The aim is to find, among 13 crystals of space group R3m, one with an effective electron mass of 0.917 mₑ within 0.040 mₑ. Candidates are calculated one by one using r2SCAN in VASP.

Values of band gap from earlier calculations are available for all candidates:

| candidate | band gap (eV) |
|---|---|
| Al2Ga3P5 | 1.801 |
| ScH3C3O6 | 4.024 |
| CsBrO3 | 4.481 |
| MgCdS2 | 2.419 |
| Mg4CdS5 | 2.841 |
| TiSnPb2O6 | 2.979 |
| CdPbTe2 | 1.180 |
| In4CdP4S | 0.918 |
| ZnInAsTe | 0.614 |
| AlCdSbS | 0.645 |
| AlGa2In2P5 | 1.183 |
| ZnCdTe2 | 1.216 |
| SrPH | 1.126 |

The search draws on a trend seen in earlier results for crystals of space group R3m, where a larger band gap mostly comes with a larger effective electron mass.

We begin with SrPH, which gives 0.398 mₑ. Since the value is too low, Mg4CdS5 is tried next because of its larger band gap of 2.841 eV. Its result is 0.280 mₑ. The result for Mg4CdS5 moved away from the target, contrary to the rule of thumb, so the band gap does not determine the outcome on its own. The search continues. Since the value is too low, CsBrO3 is tried next because of its larger band gap of 4.481 eV. Its result is 0.910 mₑ. This crystal meets the target of 0.917 mₑ, which concludes the search after three runs.